At which biaxial strain in the (10-10) plane does ZnCdTeSe (R3m) reach a density of 5.971 g/cm³, within 0.010 g/cm³? I worked this out with LDA calculations in the unnamed plane-wave code. Runs are possible at -2.4, -1.2, 0, +1.2 and +2.4 % and at no setting in between.

At 0 %, the first result was 5.905 g/cm³.

With the current value too low, and given that stretching a crystal usually lowers its density, the sensible next step was -1.2 %. It produced 5.975 g/cm³. With that, the target of 5.971 g/cm³ is met within the tolerance, and the search is done.